We determine at what strain along [001] under uniaxial stress the mean nearest-neighbour distance of In (I4/mmm) comes to 3.184 Å within a tolerance of 0.001 Å. The calculations are carried out with PBEsol in VASP. The setup permits computations at 0, +1, +2 and +3 %, and no further settings are included in the series.

A first calculation at 0 % gives a value of 3.213 Å. The extreme setting used in the first run produced a value that was too high, which leaves only one side of the range open. The run with +1 % follows and gives 3.204 Å. Fitting a straight line to the last two results suggests a setting of about +3.2 %. The run at +3 %, which is closest to this estimate, gives 3.184 Å. That is close enough to the target, so the search stops at this point, having taken three runs.